The strain along [100] under uniaxial stress giving an effective electron mass of 1.06 mₑ ± 0.01 mₑ for HgO (Pnma) is sought. Runs are made with r2SCAN+D3(BJ) in VASP. Calculations can be carried out at -1.5, -0.75, 0, +0.75 and +1.5 % and at no other settings.

The search begins at +0.75 %, which gives 1.23 mₑ. This is too high. The direction is not known from one run, so a second run is made at −0.75 %. It gives 1.11 mₑ. The last two runs, joined by a straight line, put the target near −1.38 %. At −1.5 %, the nearest available setting, 1.06 mₑ is obtained. This meets the target of 1.06 mₑ within the tolerance. No further runs were made.